We sought to identify which of 10 crystals of space group P-1 has a mean nearest-neighbour distance of 2.978 Å, to within 0.060 Å, by calculating the mean nearest-neighbour distance of one candidate at a time with PBE in VASP 6.6.1. For each candidate the mean atomic mass is already available, and the values are listed below.

| candidate | mean atomic mass (u) |
|---|---|
| V2CdP4O14 | 27 |
| TaBi3O7 | 84 |
| MgZnH4Se2O10 | 23 |
| HfSiGe2O8 | 40 |
| Ca8SbAsP2I4 | 68 |
| Li3GaMo2As2O14 | 30 |
| Pb5TeS4 | 129 |
| Nb4AgBiO12 | 49 |
| V2PbP4O14 | 31 |
| CoCuP4 | 41 |

For crystals of space group P-1, previous calculations indicate that those with a higher mean atomic mass mostly also have a larger mean nearest-neighbour distance, and the next candidate was chosen on this basis.

CoCuP4 was calculated first, with a mean nearest-neighbour distance of 2.219 Å. Since the value was too low, TaBi3O7 was calculated next, its mean atomic mass of 84 u being higher. The result was 2.088 Å. The result for TaBi3O7 moved away from the target, contrary to the rule of thumb, which indicates that the mean atomic mass is not the only factor. The search was nevertheless continued. To raise the value, a candidate with a higher mean atomic mass was selected. Pb5TeS4, with 129 u, gave 2.986 Å. This crystal thus satisfies the target of 2.978 Å and concludes the search.